The question for CaIn2Si2 (P4mm) is at which biaxial strain in the (001) plane its volume per atom reaches 28.55 Å³, within 0.06 Å³. We answer it with r2SCAN calculations in GPAW. We can run the calculations at -1, 0, +1 and +2 % and at no other settings.

We start at 0 % and get 27.75 Å³. So far the result is too low. We know that stretching a crystal usually gives it more volume, so that points to +1 % as the next setting. It gives 28.14 Å³. The straight line through the two most recent runs hits the target around +2.1 %. At +2 %, the nearest available setting, we get 28.51 Å³. The search ends here, since this is within the tolerance. Total: three runs.